The target is a density of 4.8 g/cm³, within 0.1 g/cm³. The candidates are 9 crystals of space group Cm. They are calculated one after the other with GFN1-xTB in tblite. Already known for all candidates is the mean atomic mass, listed here:

```json
[
  {"candidate": "GaB3P2N2", "mean atomic mass (u)": 24.01},
  {"candidate": "Si2Sn", "mean atomic mass (u)": 58.29},
  {"candidate": "Si4Ge5Sn", "mean atomic mass (u)": 59.42},
  {"candidate": "Al5GaAsP5", "mean atomic mass (u)": 36.20},
  {"candidate": "TiSeS", "mean atomic mass (u)": 52.97},
  {"candidate": "Al5GaP5N", "mean atomic mass (u)": 31.13},
  {"candidate": "Al3Ga2As3P2", "mean atomic mass (u)": 50.71},
  {"candidate": "Pt3TeSe4S", "mean atomic mass (u)": 117.86},
  {"candidate": "Ga5SbAs2P4", "mean atomic mass (u)": 62.01}
]
```

Earlier results for crystals of space group Cm show that a higher mean atomic mass mostly goes with a higher density. This guides the choice among these candidates.

Al5GaAsP5 is calculated first and gives 2.8 g/cm³.

Too low. Next comes Si4Ge5Sn, whose mean atomic mass is higher at 59.42 u. Its result is 4.1 g/cm³.

A linear estimate from the last two results points to a mean atomic mass of about 71.92 u. The closest candidate left is Ga5SbAs2P4, with 62.01 u. Its result is 4.4 g/cm³.

The result is below the target, so we pick a crystal with a higher mean atomic mass. This is Pt3TeSe4S, with 117.86 u. It yields 10.0 g/cm³.

The range from 62.01 u to 117.86 u is where the wanted mean atomic mass should lie. That range follows from the results so far and the rule that guided the search. It contains no untried candidate. The closest result was 4.4 g/cm³, for Ga5SbAs2P4. The search ends here without a match.